We determine the pressure at which NiSi2 (fluorite) attains a maximum zone-centre phonon frequency without LO shift of 339 cm⁻¹ to within 1 cm⁻¹, using r2SCAN in GPAW. No setting other than 0, 1.5, 3 and 4.5 GPa can be sampled.

The first run, at 0 GPa, gives 333 cm⁻¹. The first run used a setting at one end of the available range and gave a value below the target, so only settings on one side remain. The next run, at 3 GPa, gives 345 cm⁻¹. The last two results, joined by a straight line, meet the target at roughly 1.5 GPa. At 1.5 GPa, the nearest setting, the calculation yields 339 cm⁻¹. This value falls inside the tolerance, which concludes the search.